# Matching a wanted net spin moment per atom within films with (11-20) faces

We search 9 films with (11-20) faces for a net spin moment per atom of 0.219 μB, within 0.040 μB, running PBEsol in the unnamed code on a single candidate at each step.

The following table lists the density of states near the Fermi level for each candidate, taken from earlier calculations.

| candidate | crystal structure | film | DOS within 0.2 eV of the Fermi level (states/eV per atom) |
|---|---|---|---|
| LiFeO2(11-20) | R-3m | 8.4 Å | 0.501 |
| CrNi3(11-20) | P-6m2 | 3.7 Å | 1.637 |
| Co2Ni2Pt(11-20) | R3m | 3.9 Å | 1.409 |
| BiFeO3(11-20) | R3c | 8.2 Å | 0.533 |
| CoCu2Ru(11-20) | P3m1 | 7.7 Å | 0.985 |
| CoNiPd(11-20) | P3m1 | 3.9 Å | 1.393 |
| Zr3VW2C6(11-20) | – | 9 Å, V at the surface | 0.369 |
| Hf2CrCN2(11-20) | P3m1 | 4.8 Å | 0.468 |
| FeCo5(11-20) | P-6m2 | 3.7 Å | 1.198 |

The search draws on earlier results for films with (11-20) faces, which show that a higher density of states near the Fermi level mostly comes with a larger net spin moment per atom.

The search begins with BiFeO3(11-20). Its net spin moment per atom comes out at 0.712 μB. Since the value is too high, the next choice is Zr3VW2C6(11-20), with a lower density of states near the Fermi level of 0.369 states/eV per atom. The calculation returns 0.070 μB. The last two results suggest, by a linear estimate, a density of states near the Fermi level of about 0.407 states/eV per atom, so the next candidate is Hf2CrCN2(11-20) (0.468 states/eV per atom). Its result is 0.219 μB. The search therefore ends with this crystal as the one sought.